This section describes how I searched 9 crystals of space group I-4 for an effective hole mass of 0.392 mₑ (within 0.050 mₑ), computing the effective hole mass for each candidate in turn with r2SCAN in VASP. The crystal structures had been relaxed with PBEsol before these calculations. For reference, the candidates and their band gap, known from earlier calculations, are:

| candidate | band gap (eV) |
|---|---|
| YTi2NbO8 | 2.863 |
| BPS4 | 2.635 |
| In2CdSe4 | 1.392 |
| MgIn2GeN4 | 1.298 |
| BaZrHfPbO6 | 3.864 |
| YV2BiO8 | 2.653 |
| ZnAlGaSe4 | 2.537 |
| LiZnPSe4 | 1.921 |
| ZrHfSi2O8 | 4.921 |

Earlier results for crystals of space group I-4 show that those with a larger band gap mostly have a larger effective hole mass. I used this to guide the choice of the next candidate.

The first candidate is ZrHfSi2O8, whose effective hole mass comes out as 1.488 mₑ. The value is above the target. Moving to a smaller band gap, I calculated YTi2NbO8, whose band gap is 2.863 eV, and found 1.919 mₑ. The result of YTi2NbO8 departs from the expected trend and moves away from the target, so more than the band gap is involved. The search went on. Since the result exceeds the target, the next candidate has a smaller band gap. I took MgIn2GeN4 (1.298 eV) and obtained 0.397 mₑ. With this result, the crystal meets the target value 0.392 mₑ, and no further candidates were needed.